What biaxial strain in the (110) plane gives LaTe (rock salt) a Fermi velocity of 6.48 ×10⁵ m/s, within 0.01 ×10⁵ m/s? PBEsol calculations in VASP provide the answer. Calculations are available only at -1.5, -0.75, 0, +0.75 and +1.5 %.

A first run at 0 % yields 6.55 ×10⁵ m/s. A second run is needed to find the direction, as the value is too high. At +1.5 % it gives 6.43 ×10⁵ m/s.

A linear estimate from the last two runs puts the target near +0.87 %. The closest available setting is +0.75 %, which gives 6.48 ×10⁵ m/s. That lies close enough to the target of 6.48 ×10⁵ m/s, and the search stops here.